The question is which of 12 crystals that contain yttrium has a band gap of 2.1 eV, within 0.2 eV. The band gap is calculated with PBE in CP2K, one candidate at a time. The candidates are listed below together with their known mean atomic mass.

| candidate | structure | mean atomic mass (u) |
|---|---|---|
| K2LaYTe4 | C2/m | 102.1 |
| LiY2Si2 | P4/mbm | 48.2 |
| YIn2N3 | Cmcm | 60.1 |
| Y2SiGeO7 | Cm | 35.5 |
| YTaO4 | Cmmm | 55.6 |
| Na3YCl6 | Fm-3m | 37.1 |
| YGaP2 | P-4m2 | 55.1 |
| LuY3Mg2 | C2 | 81.7 |
| Y2Al3BN6 | P3m1 | 29.5 |
| Y2GaInN4 | P-42m | 52.3 |
| YIn4N5 | Immm | 61.8 |
| Y3Sc2Al6InN12 | P31m | 33.4 |

The choice is guided by earlier results for crystals that contain yttrium, in which the band gap mostly falls as the mean atomic mass rises. First to be calculated is YGaP2, which comes out at 0.3 eV. To bring the result up, a crystal with a lower mean atomic mass is needed, and Y2Al3BN6, with a mean atomic mass of 29.5 u, gives 2.0 eV. With this the result falls inside the tolerance, which identifies the crystal that was looked for.